The in-plane stress of AlGaAsN (P3m1) should reach -1.965 GPa within 0.300 GPa. The biaxial strain in the (0001) plane is varied to find the point. Method: PBE, program: VASP 6.6.1. The available settings are -2, -1, +1 and +2 %. No others can be run.

Starting point: +2 %. Result: 3.176 GPa. The value so far is too high. It is known that more stretching needs more tensile stress. So the next setting is -1 %. It gives -1.756 GPa. This is close enough. The search is complete after two runs.